### Setting the biaxial strain in the (0001) plane to reach a target density of states near the Fermi level in TiCoGe (P-62m)

At which biaxial strain in the (0001) plane does the density of states near the Fermi level of TiCoGe (P-62m) come to 0.82 states/eV per atom, within 0.01 states/eV per atom? We answered this with PBEsol calculations in SIESTA. The crystal structures had been relaxed beforehand with PBE. Only -1.5, -0.75, 0, +0.75 and +1.5 % are available as settings for the runs.

Starting at 0 %, we obtain 0.87 states/eV per atom. Since the result is too high, we tried −0.75 % to see the trend. It gives 0.82 states/eV per atom. This lies within the tolerance, which ends the search after two runs.